We seek the share of Se replaced by Te at which PdBiSe (P2_13) has a formation energy of -0.3892 eV/atom, to within 0.0030 eV/atom, and determine it with PBEsol calculations in VASP. Calculations are available only at the following settings: 0, 25, 50, 75 and 100 %.

Starting at 75 %, we find -0.3610 eV/atom. That lies above the target, but from one point we cannot yet tell the direction. A second run at 25 % gives -0.3786 eV/atom.

Continuing in the same direction to 0 %, since the last step fell short, we find -0.3959 eV/atom. Between the results for 0 % and 25 %, which are neighbours among the available settings, lies the target of -0.3892 eV/atom. Neither result falls within the tolerance, so no setting satisfies the search. The nearer is 0 %, giving -0.3959 eV/atom, and a straight line between the two results would reach the target at about 10 %.